Tuning the density of Ba3TiSn2O9 (P4/mmm) through the biaxial strain in the (100) plane

The question addressed by these rigid-ion Morse calculations in LAMMPS is at which biaxial strain in the (100) plane the density of Ba3TiSn2O9 (P4/mmm) equals 6.945 g/cm³, within a tolerance of 0.010 g/cm³. Only the settings -1.6, -0.8, 0, +0.8 and +1.6 % were available for the runs.

The first run, at +0.8 %, gives 6.762 g/cm³. At this point the result is too low. It is known that stretching a crystal usually lowers its density. This points the search toward -0.8 %, where the value is 6.889 g/cm³. According to a straight line through the previous two runs, the target lies at about -1.51 %. At -1.6 %, the setting closest to this, the calculation gives 6.951 g/cm³. The value is close enough to the target, and the search ends after three runs.